**Search over biaxial strain in the (001) plane for a chosen band gap of Na3ClO (Pm-3m)**

The question was at which biaxial strain in the (001) plane the band gap of Na3ClO (Pm-3m) would be 2.610 eV, with a tolerance of 0.010 eV. It was answered by runs with r2SCAN in the unnamed code. Only the settings -2, -1, 0, +1 and +2 % were open to calculation.

Starting at 0 %, the calculation returned 2.742 eV.

The result was too high, and by itself it could not show the direction to take. A run at +2 % followed and gave 2.608 eV.

This met the tolerance, and the search stopped after two runs.